**How I picked one of the crystals that contain silicon for its effective hole mass**

I searched 12 crystals that contain silicon for an effective hole mass of 0.77 mₑ, with a tolerance of 0.10 mₑ, calculating one candidate at a time with GLLB-SC in GPAW 26.7.0. I took the crystal structures from an earlier relaxation with PBE and did not relax them again.

From earlier calculations I already had the band gap of each candidate:

```
candidate    structure  band gap (eV)
Si4SnC5             Cm            2.1
SiO2          P4_12_12            9.8
Si5Ge3           P-43m            0.9
HfSiGe2N4O2         P1            4.9
ZrSi5C6           P3m1            1.6
Si10GeSn            Cm            0.9
SiO2            rutile            8.2
Zr2SiGeO8          I-4            6.9
Si3GeC2         C222_1            0.9
ZrHf2SiO8           Cm            6.5
Si3GeO8           P2/m            5.9
SnSiO4         P-42_1m            3.9
```

I chose the next candidate using a trend from earlier results: for crystals that contain silicon, a larger band gap mostly means a larger effective hole mass.

1. I started with HfSiGe2N4O2, which gives 4.19 mₑ.
2. This is too high, so a crystal with a smaller band gap is next: Si5Ge3, with 0.9 eV. It gives 0.18 mₑ.
3. Fitting a straight line to the last two results, the target should be at a band gap of roughly 1.5 eV. The closest remaining candidate is ZrSi5C6 (1.6 eV), which gives 0.42 mₑ.
4. A linear estimate from the last two results gives a band gap of roughly 2.6 eV, so I went with Si4SnC5 (2.1 eV), the closest left, and got 0.66 mₑ.
5. To bring the value up, SnSiO4 is chosen for its larger band gap (3.9 eV). Result: 1.94 mₑ.

So the search ends without a result this time. Given what I've computed and the rule I followed, a band gap between 2.1 eV and 3.9 eV is what I'd need, but there's no untried candidate left in that range. The value that came closest was that of Si4SnC5, 0.66 mₑ, and that was after five runs.